I want to find, among 11 crystals of space group C2, one with a band gap of 2.891 eV, within 0.100 eV. I compute the candidates one after another with PBEsol in VASP 6.6.1.

Known beforehand is the mean atomic mass of each candidate, as listed here:

```
candidate      mean atomic mass (u)
Ti4Al3Si4Ge                   38.12
TiC2O6                        18.65
RuMo                          98.51
Al2Ga2InSb5                   91.70
Ti2TaVSi6Ge2                  53.45
Na8TiSn3O12                   32.50
Zn2Sn2SbAs3                   89.34
NaLiAl2Si4O12                 19.41
MgHgAs2O7                     44.25
CdAg2SnTe2Se2                107.50
Al3Ga2As5                     59.50
```

In earlier results for crystals of space group C2, the ones with a higher mean atomic mass have mostly shown a smaller band gap. This guides which candidate I try next.

1. Run 1: Al3Ga2As5, with a band gap of 1.313 eV.
2. Since the result falls short of the target, I choose Na8TiSn3O12, with a lower mean atomic mass of 32.50 u. It yields 2.827 eV.

That matches the target of 2.891 eV within the tolerance, and I stop after two runs.